We seek the pressure at which the lattice parameter a of Li2AgP (P6_3/mmc) equals 4.278 Å to within 0.004 Å. The calculations use r2SCAN as implemented in VASP. Runs are limited to 0, 1.5, 3 and 4.5 GPa, and no intermediate settings are available.

The initial calculation at 0 GPa yields 4.331 Å. Physically, pressure usually shortens the lattice parameters. As the value so far is too high, the next run was made with 3 GPa, which yields 4.276 Å. The deviation from the target is now within the tolerance. In all, two runs were made. From an interpolation between the runs, exactly 4.278 Å would lie near 2.89 GPa.